The task is to find the share of Zn replaced by Cd that brings the mean nearest-neighbour distance of MgZn2O3 (Cm) to 1.981 Å, within 0.005 Å, with r2SCAN calculations in VASP. Calculations are available only at 0, 25, 50, 75 and 100 %.

The search starts at 0 %, which gives 1.969 Å. The first run, at the extreme end of the available settings, gives a value below the target, so only the settings on one side remain. The next is 50 %, which gives 2.005 Å. By a linear estimate from the last two runs, the target lies at about 17 %. The nearest setting, 25 %, yields 1.982 Å. The search thus ends after three runs, the target of 1.981 Å being met within the tolerance.